### Share of La replaced by Sc needed for a chosen density in LaSiGe (I-4m2)

This entry tracks a search for the share of La replaced by Sc that brings the density of LaSiGe (I-4m2) to 4.96 g/cm³, within 0.08 g/cm³, using PET-OMAD-S calculations in UPET. Calculations are available only at the following settings: 0, 25, 50, 75 and 100 %.

Starting from 25 %, the first result is 5.66 g/cm³.

Too high so far, and one point is not enough to choose a direction. The second run, at 75 %, gives 4.91 g/cm³. That meets the target within the tolerance, which ends the search after two runs.